Finding the pressure that gives RbPbI2Br (P4/mmm) a chosen mean nearest-neighbour distance

Using PET-OMAD-S in UPET, we look for the pressure that brings the mean nearest-neighbour distance of RbPbI2Br (P4/mmm) to 3.15 Å, within 0.01 Å. Here the calculation accepts only a few settings, namely 0, 1, 2, 3 and 4 GPa.

The first run, at 2 GPa, gives 3.18 Å.

So far the result is too high. We know that pressure usually brings the atoms closer together. This points us to 4 GPa, and the run there gives 3.11 Å.

If we draw a straight line through the last two results, it hits the target near 2.9 GPa. At 3 GPa, the nearest setting, we obtain 3.14 Å.

With this value inside the tolerance, the search is complete after three runs.